At which pressure does the shortest interatomic distance of BP (wurtzite) equal 1.840 Å, within 0.008 Å? r2SCAN calculations in the unnamed code are used to answer this. Runs are available at -2, -1, 0, 1.8, 4.2, 9, 18, 30, 45 and 60 GPa and at no intermediate or further settings.

At 0 GPa, the first calculation gives 1.959 Å. So far the result is too high. From physics, pressure usually brings the atoms closer together. Accordingly, 4.2 GPa was run next, and it gave 1.944 Å.

The straight line through the two most recent results crosses the target at about 33.3 GPa. At 30 GPa, the nearest setting available, the result is 1.872 Å. A linear estimate from the last two results gives about 41.5 GPa. The closest setting that can be used is 45 GPa, and it gives 1.841 Å. Since this is close enough to 1.840 Å, the search is complete.